# Which strain along [001] under uniaxial stress gives SrAl4 (I4/mmm) the volume per atom I want

Goal: a volume per atom of 22.425 Å³ for SrAl4 (I4/mmm), within 0.020 Å³, by adjusting the strain along [001] under uniaxial stress. Calculations: PET-MAD-S 1.6, UPET. The only settings available for runs are -3, -1.5, 0, +1.5 and +3 %.

First run: 0 %, result 22.185 Å³. The result so far is too low. Since stretching a crystal usually gives it more volume, I moved to +1.5 %, which gives 22.305 Å³. From a linear estimate over the last two runs, the target should be near +3.0 %. The nearest setting I can use is +3 %: 22.430 Å³. This meets the target of 22.425 Å³ within the tolerance, and I stopped after three runs.